The objective was a lattice parameter a of 3.5073 Å (tolerance 0.0060 Å) for NbSeS (single layer), adjusted through the share of Se replaced by Te. Runs were done in UPET with PET-OMat-S. No runs could be made outside the settings 0, 33.3, 66.7 and 100 %.

The first run, at 0 %, gave 3.4322 Å. The initial setting was at one end of the range, and the result was too low. All remaining candidates lay on one side of it. The next run used 66.7 % and gave 3.5071 Å. The tolerance was met, and the search ended here.